Search over pressure for a target volume per atom of Li3SeS2 (P4/mmm)

At which pressure does the volume per atom of Li3SeS2 (P4/mmm) reach 12.3 Å³, within 0.2 Å³? PBE calculations in VASP are used to find out. Calculations are available only at 0, 5, 10, 15 and 20 GPa.

Starting from 0 GPa gives 15.9 Å³.
The value so far is too high. Since pressure lowers the volume per atom, the next run uses 10 GPa, which gives 13.6 Å³.
A straight line through the two latest results crosses the target at roughly 15.7 GPa. With 15 GPa as the nearest available setting, the run gives 12.9 Å³.
A straight line through the last two results puts the target near 19.3 GPa. We run the nearest available setting, 20 GPa, and get 12.4 Å³.
With the result this close to 12.3 Å³, within the tolerance, no further runs are needed. The search took four runs.